Searching films with (100) faces for a desired work function

We searched 14 films with (100) faces for a work function of 4.00 eV (within 0.05 eV). The work function of each candidate was computed in turn with PBE in Quantum ESPRESSO 7.5.

Each candidate's mean nearest-neighbour distance is already available from earlier calculations, and we list these values here.

```
candidate        crystal structure                     film  mean nearest-neighbour distance (Å)
TaMo(100)                        –  10 Å, Ta at the surface                                2.696
MgHg2(100)                  I4/mmm                    7.8 Å                                2.984
MnCoAs2(100)                Pmn2_1                    5.2 Å                                2.342
TaCrO4(100)                   Cmmm                   13.0 Å                                1.924
TiAl2Cu(100)                  Imm2                    8.2 Å                                2.570
Zr2Hf3N5(100)                 C2/m                   18.6 Å                                2.200
CoNi3PtRu(100)                   –  13 Å, Ru at the surface                                2.513
ZrPtSi2(100)                Pmn2_1                    6.1 Å                                2.554
La2CuO4(100)                I4/mmm                    8.0 Å                                2.157
InNi2Sb(100)                Pmn2_1                    3.8 Å                                2.440
Ti2PdPtSi2(100)             Pmn2_1                    3.8 Å                                2.506
RuWO4(100)                    Cmmm                    6.8 Å                                1.899
Al4CuRh(100)                  I422                    6.0 Å                                2.477
Cu5Pd(100)                    C2/m                    6.3 Å                                2.570
```

We are guided by earlier results for films with (100) faces, in which a larger mean nearest-neighbour distance mostly came with a smaller work function.

We begin with InNi2Sb(100), whose work function comes out at 4.25 eV. To bring the result down, we pick a crystal with a larger mean nearest-neighbour distance, namely Cu5Pd(100) (2.570 Å), and obtain 4.85 eV. Contrary to the rule of thumb, Cu5Pd(100) takes us further from the target. The mean nearest-neighbour distance evidently does not decide everything, and the search goes on. Since the value is too high, the next candidate should have a larger mean nearest-neighbour distance. We chose MgHg2(100), with 2.984 Å, and found 3.99 eV. MgHg2(100) gives 3.99 eV, close enough to 4.00 eV, and is the answer after three runs.